# Selecting from crystals that contain scandium by effective hole mass

Which of 13 crystals that contain scandium has an effective hole mass of 1.000 mₑ, to within 0.070 mₑ? We calculate the effective hole mass with PBE in CP2K 2026.2, one candidate at a time. The minimum direct gap of each candidate is known from earlier calculations and is listed below.

<table>
<tr><th>candidate</th><th>structure</th><th>minimum direct gap (eV)</th></tr>
<tr><td>ScGa2InO6</td><td>R3</td><td>2.597</td></tr>
<tr><td>Y6ScInN8</td><td>R-3m</td><td>0.895</td></tr>
<tr><td>Sc3Zn2InO8</td><td>Cm</td><td>2.218</td></tr>
<tr><td>YScTa2O8</td><td>P2</td><td>4.235</td></tr>
<tr><td>Sc3V3N8</td><td>P-6</td><td>1.126</td></tr>
<tr><td>Sc3GaN4</td><td>R-3m</td><td>1.583</td></tr>
<tr><td>Ba2ScTaO6</td><td>P4/mmm</td><td>1.325</td></tr>
<tr><td>KScTi2O6</td><td>Amm2</td><td>3.142</td></tr>
<tr><td>YSc3Al2N6</td><td>Cm</td><td>0.732</td></tr>
<tr><td>LaYSc2O6</td><td>R32</td><td>3.934</td></tr>
<tr><td>LaScB2O6</td><td>R-3</td><td>4.617</td></tr>
<tr><td>YSc2In2N5</td><td>R-3m</td><td>1.824</td></tr>
<tr><td>CaSc2ZrO6</td><td>R3</td><td>4.357</td></tr>
</table>

The choice is guided by what earlier results show for crystals that contain scandium, namely that a larger minimum direct gap mostly comes with a larger effective hole mass.

The search begins with Sc3GaN4, which gives 0.634 mₑ.

The result lies below the target. We therefore move to Sc3Zn2InO8, with a larger minimum direct gap of 2.218 eV, and obtain 1.047 mₑ.

So this crystal is the answer, matching 1.000 mₑ closely enough.